The aim is to find the pressure at which the lattice parameter c of CoWP (Pnma) reaches 6.6949 Å, within 0.0040 Å. This is determined with PET-MAD-S 1.6 calculations in UPET 0.3.1. Runs are available at 0, 3, 6 and 12 GPa and at no intermediate or further settings.

At 6 GPa, the first calculation gives 6.6522 Å. Because pressure usually shortens the lattice parameters, a value that is too low indicates which side to search. The next setting was 0 GPa, and the result was 6.6963 Å. This meets the target within the tolerance. The search stops here, with two runs made in total. An interpolation between the runs gives about 0.19 GPa for exactly 6.6949 Å.